Finding the share of Ga replaced by Al that gives Ga3InO6 (R3) a chosen formation energy

Calculations with PBE in VASP seek the share of Ga replaced by Al at which the formation energy of Ga3InO6 (R3) equals -2.63 eV/atom, within 0.04 eV/atom. Calculations are available only at 0, 33.3, 66.7 and 100 %.

A first calculation at 66.7 % yields -2.31 eV/atom. The value is above the target. The direction is not yet known, so a second run follows at 33.3 %. The result is -2.02 eV/atom. The value moved away from the target. So 100 %, in the other direction, is tried next. It gives -2.60 eV/atom. The value is within the tolerance of the target, so the search stopped.